### Screening crystals of space group Pm by density of states near the Fermi level

Among 11 crystals of space group Pm, one with a density of states near the Fermi level of 0.45 states/eV per atom within 0.02 states/eV per atom is the goal. We compute the density of states near the Fermi level candidate by candidate with PBEsol in GPAW 26.7.0. We take the geometries from an earlier relaxation with r2SCAN. The known mean atomic mass of the candidates is collected in the following table.

| candidate | mean atomic mass (u) |
|---|---|
| ZrTiTa2Si4 | 77 |
| InCuAg4Sn2 | 106 |
| TiPdPt2Si4 | 82 |
| ZrHf2TiSi4 | 76 |
| ZrTiV2Si4 | 44 |
| Zr2HfMoSi4 | 71 |
| ZrTiMo2Si4 | 55 |
| TaNbS5 | 62 |
| CuAgPdSn | 99 |
| Ti2V2Si3Ge | 44 |
| HfTi2IrSi4 | 72 |

Among crystals of space group Pm, a higher mean atomic mass mostly goes with a lower density of states near the Fermi level, as earlier results show. The search uses this to pick candidates. For the first candidate, InCuAg4Sn2, the calculation gives 0.30 states/eV per atom. The result falls short of the target. We turn to a crystal with a lower mean atomic mass, TiPdPt2Si4 with 82 u, and obtain 0.57 states/eV per atom. A straight line through the last two results puts the target at a mean atomic mass of about 93 u. Of the candidates left, CuAgPdSn comes nearest with 99 u, and it gives 0.36 states/eV per atom. No untried candidate has a mean atomic mass between 82 u and 99 u, the range in which the results so far and the guiding rule place the wanted crystal. The search therefore ends here, after three runs. It comes closest to the target of 0.45 states/eV per atom with CuAgPdSn, at 0.36 states/eV per atom.